**The longitudinal speed of sound of crystals of two elements: locating a crystal with a wanted value**

Here it is shown how one of 12 crystals of two elements can be found with a longitudinal speed of sound within 0.200 km/s of 5.062 km/s. Each calculation is made with PET-OMat-S in UPET 0.3.1 and covers a single candidate. For each candidate, the mean nearest-neighbour distance has been calculated before. The values are as follows.

| candidate | structure | mean nearest-neighbour distance (Å) |
|---|---|---|
| AlP | rock salt | 2.5313 |
| AlRh | R-3m | 2.5871 |
| LaTl3 | Cu3Au type | 3.4690 |
| Si3C | Cmcm | 1.9387 |
| Si3As4 | P6_3/m | 2.4164 |
| NbSi2 | P6_422 | 2.5926 |
| CoW7 | Im-3m | 2.7273 |
| NbSi2 | P6_222 | 2.5927 |
| LuAl2 | cubic Laves | 2.8993 |
| Ta3W | P4/mmm | 2.8398 |
| Zr3N2 | R3m | 2.2688 |
| SiC3 | Imm2 | 1.6318 |

In earlier results for crystals of two elements, crystals with a larger mean nearest-neighbour distance mostly showed a lower longitudinal speed of sound. Candidates are therefore picked with this trend in mind. The calculation is first made for Ta3W, giving 3.901 km/s. The result lies below the target. For this reason NbSi2 (P6_422) is taken next, as its mean nearest-neighbour distance is smaller (2.5926 Å). A value of 7.751 km/s is obtained. A straight line through the last two results puts the target at a mean nearest-neighbour distance of about 2.7653 Å. Of the remaining candidates, CoW7 comes nearest, with 2.7273 Å, and gives 4.941 km/s. This result lies within the tolerance, and the search among the crystals is stopped here after three runs.